We want the strain along [1-100] under uniaxial stress at which HfS2 (CdI2 type) has a density of 5.969 g/cm³, give or take 0.008 g/cm³. The runs below use r2SCAN+D3(BJ)-ATM in the unnamed plane-wave code. The choice is limited to -2, -1, 0, +1 and +2 %, so any answer has to be one of those.

Starting at 0 %, the run gives 5.953 g/cm³. The value so far is too low. Since stretching a crystal usually lowers its density, the next setting to try is -2 %, and that gives 6.031 g/cm³.

The results at -2 % and 0 % fall on either side of the target. A run at -1 %, between the two, gives 5.992 g/cm³. So the search finishes without a setting that works. The target 5.969 g/cm³ lies between the values for the adjacent settings -1 % and 0 %, and neither is within tolerance. 0 % is the nearer of the two at 5.953 g/cm³. Drawing a straight line between them gives an estimate of about -0.4 %.